# Screening crystals of space group R3m for a given elastic constant C12

Which of 10 crystals of space group R3m has an elastic constant C12 of 31.2 GPa, within 3.0 GPa? To answer this, the elastic constant C12 is computed with PBEsol, using VASP 6.6.1, for one candidate at a time. Values of the mean nearest-neighbour distance for the candidates are known from earlier calculations and are collected below.

```
candidate	mean nearest-neighbour distance (Å)
Si4SnC5	1.90
ZnSnN2	2.04
Al3GaBiAs3	2.49
BeHgS2	2.19
Al3InSb4	2.68
Ga3B2P5	2.13
GaHgSbS	2.47
Al3Ga2SbAs4	2.47
Ga2AsP	2.38
LuAlO3	1.92
```

For crystals of space group R3m, earlier results show a general trend: where the mean nearest-neighbour distance is larger, the elastic constant C12 is mostly lower. This trend guides the choice. For the first candidate, Ga3B2P5, the calculated elastic constant C12 is 53.4 GPa. Since the result is above the target, a crystal with a larger mean nearest-neighbour distance is chosen next. This is Ga2AsP, whose mean nearest-neighbour distance is 2.38 Å, and its result is 45.1 GPa. The result lies above the target, so the search turns to Al3GaBiAs3, whose mean nearest-neighbour distance of 2.49 Å is larger. Its calculated value is 42.3 GPa. The value exceeds the target. The next choice is Al3InSb4, which has a larger mean nearest-neighbour distance of 2.68 Å, and the calculation gives 33.1 GPa. That result is within the tolerance, so this is the crystal that was sought.